## Adjusting pressure to set the lattice parameter c of ReWTe4 (P-6m2)

Target: a lattice parameter c of 13.5043 Å (tolerance 0.0200 Å) for ReWTe4 (P-6m2), adjusted through the pressure. Method: rev-vdW-DF2, VASP. Within this data set, the setting takes the values 0, 1.5, 3 and 4.5 GPa only.

The initial calculation at 4.5 GPa yields 13.2840 Å.

The value obtained so far is too low, and pressure usually shortens the lattice parameters. The search therefore moved to 1.5 GPa, where the result is 13.4903 Å. With this result inside the tolerance, the search is complete. It required two runs.